Goal: an effective hole mass of 0.38 mₑ, to within 0.02 mₑ. The candidates are 9 crystals of space group P-4m2. HSE06 calculations in the unnamed code are run for one at a time. We start from earlier calculations. They give the following band gap for the candidates.

```
candidate    band gap (eV)
MgCdSe2               2.43
Al3AgP2Te2            1.24
ZnSiP2                1.46
CuInS2                1.21
ZnGeP2                0.92
Ga3CuAs2Se2           0.94
Zn2TeSe               1.98
In3AgAs2Se2           0.48
Sc3AgAs2Se2           1.94
```

For crystals of space group P-4m2, earlier results help. When the band gap is larger, the effective hole mass is mostly larger as well. The choice follows this trend.

For Al3AgP2Te2, the first candidate, the calculation gives 0.61 mₑ. The value is above the target. Next is ZnGeP2, with a smaller band gap of 0.92 eV. It gives 0.22 mₑ. By a straight line through the last two points, the target needs a band gap near 1.05 eV. Ga3CuAs2Se2 is closest, at 0.94 eV, and gives 0.20 mₑ. This goes against the rule of thumb. Ga3CuAs2Se2 moved the result away from the target. Other factors matter besides band gap. The search continues. We're below the target, so we pick CuInS2, whose band gap of 1.21 eV is larger. That gives 0.37 mₑ. This is within the tolerance. It is the crystal we were looking for.